Goal: a band gap of 1.266 eV for MgZn3O4 (Pmm2), within 0.010 eV, set by pressure. All runs are PBEsol calculations in VASP. Only the following settings are available for runs: 0, 5, 10 and 20 GPa.

The first run, at 20 GPa, gives 1.369 eV.

The first run already used a setting at the end of the range, and its value came out too high. That leaves only the settings on one side of it, so the next run uses 5 GPa. It gives 1.202 eV.

A straight line through the last two runs reaches the target near 10.7 GPa. The nearest available setting, 10 GPa, gives 1.260 eV.

This is close enough to 1.266 eV. The search is complete.